The question is at which biaxial strain in the (11-20) plane the density of LaGa2 (P6/mmm) reaches 6.803 g/cm³, within 0.020 g/cm³. This can be answered with calculations using PBEsol in VASP 6.6.1. The set of settings is fixed at -3.6, -2.4, -1.2 and 0 %, and runs outside that set are not possible.

I started at 0 %, which gives 6.684 g/cm³. So far the result is too low, and because stretching a crystal usually lowers its density, the search moves to −2.4 %. That run gives 6.934 g/cm³. From a straight line through the two most recent results, the target should be at about −1.1 %. The run at −1.2 %, as close as possible to that, gives 6.808 g/cm³. That falls within the tolerance around the target, which ends the search.